# Screening crystals of three elements by maximum zone-centre phonon frequency without LO shift

Which of 12 crystals of three elements has a maximum zone-centre phonon frequency without LO shift of 156.3 cm⁻¹, to within 20.0 cm⁻¹? The maximum zone-centre phonon frequency without LO shift is calculated with PBEsol in CP2K 2026.2, one candidate at a time.

Known in advance for every candidate is its mean atomic mass, given here.

| candidate | mean atomic mass (u) |
|---|---|
| TiMoC2 (P-6m2) | 42.0 |
| TiMo2N3 (P-6m2) | 47.0 |
| RbSbP2 (Fd-3m) | 67.3 |
| NiPdSi (half-Heusler) | 64.4 |
| ZrGeC2 (P3m1) | 47.0 |
| PdSnBr6 (R-3) | 88.1 |
| Si3SnO8 (P3) | 27.6 |
| AlInS3 (P6_3/mmc) | 47.6 |
| AlInTe3 (P6_3/mmc) | 104.9 |
| ZnHgSe2 (R-3m) | 106.0 |
| LaScO3 (P3m1) | 46.4 |
| NbVN2 (Pmm2) | 43.0 |

Among crystals of three elements, a higher mean atomic mass has mostly gone with a lower maximum zone-centre phonon frequency without LO shift in earlier results. The search uses this as a guide, within crystals of three elements.

The search starts with Si3SnO8, whose maximum zone-centre phonon frequency without LO shift comes out at 1189.3 cm⁻¹. Since the value is too high, ZnHgSe2 is chosen for its higher mean atomic mass of 106.0 u. Its result is 150.9 cm⁻¹. This is the crystal in question, and the search ends.